Goal: a maximum zone-centre phonon frequency without LO shift of 422 cm⁻¹, within 10 cm⁻¹, among 10 crystals of space group R3m. Method MACE-MPA-0, program MACE, one crystal per run. Known mean atomic mass for all candidates:

| candidate | mean atomic mass (u) |
|---|---|
| Si7Ge3 | 41 |
| Mn2SbAsO6 | 40 |
| Zn2TeS | 73 |
| TaNbMnMo3 | 103 |
| TiMoN | 53 |
| Si2GeSn2 | 73 |
| Y2Pt2SbP | 120 |
| Li4InAg2Bi | 71 |
| ZnAlAsSe | 62 |
| Mg4CdS5 | 37 |

Among crystals of space group R3m, those with a higher mean atomic mass have mostly had a lower maximum zone-centre phonon frequency without LO shift in earlier results, so the search uses mean atomic mass as a guide.

Began with ZnAlAsSe, which gives 345 cm⁻¹. To bring the result up, Si7Ge3 is calculated next, with a lower mean atomic mass of 41 u. It gives 416 cm⁻¹. Accepted as the crystal looked for. Total: two runs.